For Sc2InN3 (Immm), the shear strain between [100] and [010] is sought at which the minimum direct gap equals 2.801 eV to within 0.005 eV. The runs were made in VASP 6.6.1 with HSE06. Relaxation of the crystal structures was carried out earlier with PBEsol. The runs are limited to 0, +2.25, +4.5 and +6.75 %, and no other settings can be calculated.

A first run was made at 0 %, giving 2.889 eV.

The first run used an extreme setting and gave too high a value. The search can therefore proceed in one direction only, and +2.25 % is selected next. The result is 2.877 eV.

Since the last step moved in the right direction but fell short, a run further on, at +4.5 %, was made and gave 2.844 eV.

A straight line through the last two runs reaches the target at about +7.4 %. The nearest available setting, +6.75 %, was run next and gave 2.798 eV.

The result lies within the tolerance of the target, and no further runs are made. In total, four runs were required.